Using PBEsol in VASP 6.6.1, I calculated the defect formation energy for one candidate at a time, to find which of 12 oxygen interstitials in crystals that contain tellurium reaches −0.4 eV within 0.1 eV. The following table gives the maximum shift of a host atom of the candidates, taken from earlier calculations.

| candidate | crystal structure | defect | max. shift of a host atom (Å) |
|---|---|---|---|
| MgTe | wurtzite | O interstitial, cell of 37 atoms | 0.924 |
| Zn2TeSe | Cm | O interstitial, −1.5% biaxial strain in the (11-20) plane, cell of 33 atoms | 0.538 |
| Pb2TeS | R-3m | O interstitial, cell of 29 atoms | 0.665 |
| MgZn2Te3 | P3m1 | O interstitial, cell of 25 atoms | 1.479 |
| PdTe2 | CdI2 type | O interstitial, cell of 28 atoms | 0.392 |
| InTe | rock salt | O interstitial, cell of 33 atoms | 0.576 |
| MgHg2Te3 | P3m1 | O interstitial, cell of 25 atoms | 0.923 |
| ZnTe | wurtzite | O interstitial, cell of 37 atoms | 0.473 |
| PbTe | rock salt | O interstitial, cell of 33 atoms | 0.688 |
| Te | P3_121 | O interstitial, cell of 28 atoms | 0.410 |
| RuTe2 | Pa-3 | O interstitial, cell of 25 atoms | 0.595 |
| Ni3TeO6 | R3 | O interstitial, cell of 41 atoms | 0.729 |

The search was guided by a trend seen in earlier results for oxygen interstitials in crystals that contain tellurium, namely that a larger maximum shift of a host atom mostly comes with a lower defect formation energy. The first candidate was the O interstitial in PbTe, for which the defect formation energy came out as −0.6 eV. As the value was too low, I moved to the O interstitial in Pb2TeS, whose maximum shift of a host atom of 0.665 Å is smaller. It gave −0.4 eV. This is the crystal sought. The search took two runs in total.